Which of 10 crystals of three elements has a transverse speed of sound of 2.2 km/s, within 0.1 km/s? The transverse speed of sound is calculated for one candidate at a time with PET-OMAD-S in UPET 0.3.1.

The mean atomic mass of each candidate is already known and is listed below.

```
candidate	mean atomic mass (u)
La2AlSi (Amm2)	83.2
Al2BSb3 (P3m1)	71.7
Ca3Tl2Cd (P-3m1)	106.9
WGe3O8 (Immm)	44.1
Ba3MgS4 (Pm-3m)	70.6
Al2InPt (P-3m1)	91.0
LiCdN (half-Heusler)	44.5
LiNbO3 (R3c)	29.6
V3WSi2 (Fmm2)	65.5
Sr2CaTe3 (P-3m1)	99.7
```

In earlier results for crystals of three elements, the transverse speed of sound mostly falls as the mean atomic mass rises, so that a higher mean atomic mass goes with a lower transverse speed of sound. The candidates are chosen accordingly.

1. The first crystal to be calculated is WGe3O8, and the result is 4.0 km/s.
2. The last result exceeds the target, so Sr2CaTe3 is calculated next, with a higher mean atomic mass of 99.7 u. It gives 2.2 km/s.

This value matches 2.2 km/s within the tolerance, so this crystal is the one that was looked for.